Searching films that contain germanium for a wanted ionisation energy

This search asks which of 11 films that contain germanium reaches an ionisation energy of 6.527 eV, within 0.100 eV. We use PBE in VASP 6.6.1 and calculate one candidate at a time. The following table gives, for each candidate, the band gap found in earlier calculations.

```
candidate        crystal structure                     film  band gap (eV)
SiGeN2O(010)                    Cm                    9.0 Å           1.74
GeTe(11-20)                      –  13 Å, Ge at the surface           0.67
K2Au2GeSe4(001)               Fddd                   11.8 Å           1.50
Si3GeC4(010)                    Cm                    5.7 Å           0.53
Ge6As2N4O3(110)                  –   9 Å, As at the surface           0.39
Si3GeO8(001)                  Immm                    9.2 Å           2.08
MgGeO3(0001)                   R-3                   18.6 Å           3.60
SiGe(110)              zinc blende         11.9 Å, H-capped           1.03
CsRbGeF6(110)                F-43m                    9.5 Å           5.83
ZnGeAs2(110)                 I-42d                   10.2 Å           0.43
HfGeO4(001)                 I4_1/a                    8.0 Å           3.45
```

Our choice was guided by earlier results for films that contain germanium, which show that those with a larger band gap mostly also have a higher ionisation energy.

The first candidate is Si3GeO8(001), and its ionisation energy comes out as 7.479 eV.

We need to bring the value down, so the next crystal should have a smaller band gap. We pick SiGe(110) (1.03 eV) and get 4.514 eV.

A straight line through the last two results puts the target at a band gap of about 1.74 eV. Of the candidates left, SiGeN2O(010) comes nearest, with 1.74 eV, and it gives 6.572 eV.

With 6.572 eV, SiGeN2O(010) is a crystal that meets the target. That took three runs.